**Search among crystals that contain magnesium for a target band gap**

Which of 16 crystals that contain magnesium has a band gap of 5.0 eV, within 0.2 eV? The band gap is calculated with SCAN in VASP 6.6.1, one candidate at a time. The crystal structures were relaxed beforehand with PBEsol.

The mean atomic mass is already known for each candidate:

```json
[
  {"candidate": "Mg4Ta2O9", "structure": "P3c1", "mean atomic mass (u)": 40.21},
  {"candidate": "Mg2Cd3O5", "structure": "I-4m2", "mean atomic mass (u)": 46.58},
  {"candidate": "MgZnCd2O4", "structure": "P3m1", "mean atomic mass (u)": 47.31},
  {"candidate": "Mg2CdWTe6", "structure": "Imm2", "mean atomic mass (u)": 111.05},
  {"candidate": "MgBi2O5", "structure": "Cmcm", "mean atomic mass (u)": 65.28},
  {"candidate": "Mg3Cu5", "structure": "C222", "mean atomic mass (u)": 48.83},
  {"candidate": "MgCuO2", "structure": "P-4m2", "mean atomic mass (u)": 29.96},
  {"candidate": "MgZnO2", "structure": "P-4m2", "mean atomic mass (u)": 30.42},
  {"candidate": "Mg2Zn3O5", "structure": "I-4m2", "mean atomic mass (u)": 32.47},
  {"candidate": "MgSb2O5", "structure": "Cmcm", "mean atomic mass (u)": 43.48},
  {"candidate": "MgZnCd2Se4", "structure": "P222_1", "mean atomic mass (u)": 78.80},
  {"candidate": "ScAlMgO4", "structure": "R3m", "mean atomic mass (u)": 22.89},
  {"candidate": "MgZn3S4", "structure": "Cm", "mean atomic mass (u)": 43.59},
  {"candidate": "Mg2SeS", "structure": "Pmmn", "mean atomic mass (u)": 39.91},
  {"candidate": "Mg2Ni", "structure": "P6_222", "mean atomic mass (u)": 35.77},
  {"candidate": "MgSiN2", "structure": "R-3m", "mean atomic mass (u)": 20.10}
]
```

The candidates are crystals that contain magnesium. Earlier results for crystals that contain magnesium indicate that a higher mean atomic mass mostly comes with a smaller band gap, and this guides which candidate is tried.

First candidate: Mg4Ta2O9, giving 4.7 eV. Below target, so a lower mean atomic mass is needed. Mg2Ni, at 35.77 u, gives 0.0 eV. Contrary to the rule of thumb, Mg2Ni moves the result away from the target, which shows that the mean atomic mass is not the only factor. The search continues. The next candidate, MgSiN2, has a lower mean atomic mass of 20.10 u and gives 5.0 eV. This crystal is the one sought, and the search ends after three runs.